### Search over strain along [010] under uniaxial stress for the target volume per atom of HfTiSi2 (P2_1/m)

This search looks for the strain along [010] under uniaxial stress at which the volume per atom of HfTiSi2 (P2_1/m) comes to 15.405 Å³, within 0.010 Å³, using LDA in VASP. The available runs cover -1, 0, +1 and +2 % and no other settings.

The search begins at 0 %, with a result of 15.370 Å³.

The current result is too low, and stretching a crystal usually gives it more volume. The next run therefore uses +1 % and yields 15.434 Å³. The search ends without a match. 0 % and +1 % are adjacent settings whose results enclose the target of 15.405 Å³, but neither lies within the tolerance. The best result comes from +1 %, which gives 15.434 Å³. Interpolating linearly, the target corresponds to about +0.5 %.